The aim was to find the pressure for which Mg2Co3Cu3C2 (P-4m2) has a density of 6.64 g/cm³, to a tolerance of 0.01 g/cm³. Calculations were carried out with r2SCAN in VASP. Runs are available at 0, 2.5, 5 and 7.5 GPa and at no other settings.

The first run was performed at 0 GPa and gave 6.55 g/cm³. The current result was too low, and given that pressure raises the density, the appropriate next setting was 2.5 GPa. This run returned 6.64 g/cm³. The result is within the tolerance, and no further runs were needed. In total the search took two runs.